Task: find the pressure at which KLaHf2O6 (Fm-3m) has a volume per atom of 13.165 Å³ (tolerance 0.040 Å³). Calculations are run with MACE-MPA-0 in MACE. No settings other than 0, 3, 6, 9 and 12 GPa can be run.

At 6 GPa, 13.552 Å³ is obtained. Result so far: too high. It is known that pressure lowers the volume per atom. Accordingly, 9 GPa was run next and gave 13.345 Å³. The linear estimate is about 11.6 GPa. Nearest setting: 12 GPa. Result: 13.152 Å³. This falls within the tolerance, so no further settings were tried.

The runs are summarised in the following table, in order of execution.

| pressure (GPa) | volume per atom (Å³) |
|---|---|
| 6 | 13.552 |
| 9 | 13.345 |
| 12 | 13.152 |